At which biaxial strain in the (111) plane does the volume per atom of Cr2CoO4 (spinel) reach 10.08 Å³, within 0.01 Å³? Calculations with r2SCAN in VASP 6.6.1 answer the question. Calculations are available only at -2.25, -1.5, -0.75 and 0 %.

A first run at -1.5 % yields 10.17 Å³.
So far the value is too high. It is known that stretching a crystal usually gives it more volume, and this points to -2.25 % as the next setting. The calculation there gives 10.08 Å³.
Since the value is now within the tolerance, no further runs are needed. The search took two runs in all.